Finding the pressure that gives LaInN2 (P4/mmm) a chosen mean nearest-neighbour distance

We want to know at which pressure the mean nearest-neighbour distance of LaInN2 (P4/mmm) comes to 2.429 Å, allowing a deviation of 0.004 Å. Calculations with PBEsol in Quantum ESPRESSO give the answer. The set of allowed settings is limited to 0, 3, 6 and 12 GPa.

A first calculation at 0 GPa yields 2.463 Å. At this point the value is too high. It is known that pressure usually brings the atoms closer together, so the search moves to 3 GPa. The result there is 2.452 Å. From the last two runs, a linear estimate gives about 9.3 GPa. The run at 12 GPa, the nearest setting available, yields 2.420 Å. The target is bracketed by the runs at 3 GPa and 12 GPa. A run at 6 GPa, in between, gives 2.441 Å. Since 6 GPa and 12 GPa are neighbours and their results bracket 2.429 Å without either being close enough, no setting satisfies the tolerance. We report 12 GPa as the closest, with 2.420 Å, and note that linear interpolation gives about 9.4 GPa for the target.